Which of 10 crystals that contain tantalum has a density of states near the Fermi level of 0.322 states/eV per atom, within 0.010 states/eV per atom? We calculate density of states near the Fermi level for one candidate at a time, at the AM05 level with VASP. Geometry relaxation had been carried out with PBEsol before these calculations.

Each candidate's mean atomic mass, available beforehand, is tabulated below.

| candidate | structure | mean atomic mass (u) |
|---|---|---|
| Ta2SiGe | Pmc2_1 | 115.65 |
| TaSi2 | I4/mmm | 79.04 |
| TaWMo2C4 | P-6m2 | 75.59 |
| Ta2WN3 | P-62m | 97.96 |
| Ta3Nb2C5 | C2/m | 78.87 |
| ScTaPt2 | Amm2 | 154.02 |
| TaSi3C4 | Pm | 39.16 |
| Ta2RuN3 | P-62m | 84.17 |
| Zr2TaMoSi4 | Pmm2 | 71.46 |
| Ta2NbGe6 | C222 | 98.95 |

For crystals that contain tantalum, earlier results show that a higher mean atomic mass mostly goes with a higher density of states near the Fermi level. This trend guides the choice of the next candidate.

The first candidate, TaSi3C4, gives a density of states near the Fermi level of 0.219 states/eV per atom. A higher mean atomic mass is needed, and TaWMo2C4 (75.59 u) is calculated next, returning 0.302 states/eV per atom. A straight line through the last two results puts the target at a mean atomic mass of about 84.37 u. Closest among those left is Ta2RuN3 (84.17 u), which gives 0.418 states/eV per atom. Next comes Ta3Nb2C5, whose mean atomic mass of 78.87 u is closest to the linear estimate of 77.07 u. Its result is 0.328 states/eV per atom. This identifies the crystal sought, which concludes the search.